For ZnSnP2 (I-42d), the task is to tune the biaxial strain in the (001) plane until the isotopically pure lattice thermal conductivity at 300 K is 42.7 W/(m K), within 0.4 W/(m K). Each setting is calculated with PET-OMat-S+D3(BJ) in UPET 0.3.1. The available settings are -1, 0, +1 and +2 %, and any answer must come from this list.

At 0 %, the starting point, the result is 45.6 W/(m K).

That is too high, and one run does not tell us which way to go, so we made a second run at +2 %. It gives 39.6 W/(m K).

The last two runs define a straight line that crosses the target at about +1.0 %. At +1 %, the closest setting we can use, the result is 42.9 W/(m K).

This lies close enough to the target value of 42.7 W/(m K), so no further runs are needed.